### Finding the biaxial strain in the (001) plane that gives ZrHfTi2O8 (Pmmm) the wanted minimum direct gap

The question for ZrHfTi2O8 (Pmmm) is which biaxial strain in the (001) plane puts its minimum direct gap at 1.928 eV, allowing 0.006 eV either way. We find out with PBE calculations in VASP. The settings available for the runs were -2, -1, 0, +1 and +2 %, and no others.

We start at +2 %, which gives 1.814 eV. With the first run at an extreme setting and its value too low, every remaining setting lies on one side of it. Of these, we take 0 % next, and it gives 1.883 eV. The straight line through the last two points meets the target at roughly −1.3 %. At −1 %, the closest available setting, the result is 1.909 eV. A straight line through the last two runs reaches the target at about −1.7 %. The nearest available setting is −2 %, which gives 1.931 eV. That meets the target: at −2 % the value is 1.931 eV, after four runs in total.